Goal: a lattice parameter a of 4.082 Å ± 0.003 Å for SrHfO3 (cubic perovskite), by varying the pressure. Calculations: PET-MAD-S 1.6, UPET. Runs can be made at 0, 2, 4 and 8 GPa only.

Start at 0 GPa, which gives 4.115 Å. Because pressure usually shortens the lattice parameters, a value that is too high calls for 4 GPa. Result: 4.084 Å. The result is close enough to 4.082 Å, so the search is complete after two runs.